Goal: find the thickness of a film with (010) faces at which the minimum direct gap of ZnCd3Se3S (Cm) reaches 2.34 eV, within 0.04 eV. Calculations with PBEsol in Quantum ESPRESSO 7.5 answer this. The settings open to us are limited to 4.2, 6.2, 8.3 and 10.4 Å.

A first calculation at 10.4 Å yields 1.52 eV. Since the first run was at the end of the range and already came out too low, the search can move in one direction only. 6.2 Å gives 1.88 eV.

The step helped but fell short. Continuing to 4.2 Å gives 2.31 eV. This is within the tolerance, so the search ends.